**Target ionisation energy in films that contain aluminium: a candidate search**

Among 10 films that contain aluminium, one with an ionisation energy of 4.969 eV (within 0.100 eV) is sought. Candidates are calculated one after the other with LDA in VASP. Prior to these calculations, the geometries were relaxed using another method, r2SCAN.

The following table lists the previously calculated band gap of each candidate.

| candidate | crystal structure | film | band gap (eV) |
|---|---|---|---|
| AlGa4As5(11-20) | R3m | 8.1 Å | 1.0 |
| Al2SbP(11-20) | P3m1 | 6.1 Å | 0.5 |
| Al2O3(11-20) | R3m | 9.0 Å | 3.4 |
| Al4GaSb5(100) | Imm2 | 8.7 Å | 0.7 |
| Al2GaIn2P5(11-20) | R3m | 8.0 Å | 1.3 |
| Al3GaO6(11-20) | R-3 | 9.8 Å | 3.4 |
| Al4SbAsP2(11-20) | R3m | 8.1 Å | 0.9 |
| Al2In2P3N(11-20) | P3m1 | 9.6 Å | 0.7 |
| Al2GaAs3(11-20) | P3m1 | 8.0 Å | 1.1 |
| TaAlO4(110) | I4_1md | 9.2 Å | 2.9 |

For films that contain aluminium, earlier results show that a larger band gap mostly goes with a higher ionisation energy. This was used to guide the choice. For Al3GaO6(11-20), taken as the first candidate, 8.040 eV is obtained. The value is too high. A candidate with a smaller band gap, Al4GaSb5(100) at 0.7 eV, was calculated next and yields 5.006 eV. The search therefore stops here, since this is the crystal that was sought.